The goal is the share of Cd replaced by Zn that brings the density of CdS (zinc blende) to 4.740 g/cm³, within 0.030 g/cm³. We calculate with PBEsol in the unnamed plane-wave code. For this question, the data set offers runs at 0, 25, 50, 75 and 100 % and nowhere else.

We start at 100 % and obtain 4.211 g/cm³. The search opens at the extreme setting, and the result falls short of the target. Settings on one side are all that is left, and the next run, at 75 %, yields 4.425 g/cm³.

The last step goes the right way but not far enough, so the next run moves on to 50 %. It gives 4.605 g/cm³. The last two runs, joined by a straight line, point to about 31 %. The closest available setting, 25 %, gives 4.748 g/cm³. This value falls within the tolerance of the target, so the search ends here after four runs.